At which share of La replaced by Y does the lattice parameter a of La3TaO7 (Cmcm) come to 10.669 Å, within 0.007 Å? This is answered with calculations using MACE-MPA-0 in MACE 0.3.16. At settings other than 0, 16.7, 66.7, 83.3 and 100 %, no runs could be done.

Starting at 0 % gives a value of 11.189 Å.
With the first run at the limit of the range and its value too high, only the settings on the far side were left to try. 66.7 % came next and gave 10.757 Å.
A linear estimate based on the last two runs points to about 80 %. We therefore run at 83.3 %, the closest available setting, and obtain 10.693 Å.
Going in the same direction, the next run is at 100 %, since the last step was not large enough. The result is 10.656 Å.
The neighbouring settings 83.3 % and 100 % gave results on either side of 10.669 Å, but neither came within the tolerance. The closer of the two was 100 %, with 10.656 Å. A straight line between the two results reaches 10.669 Å at about 94 %.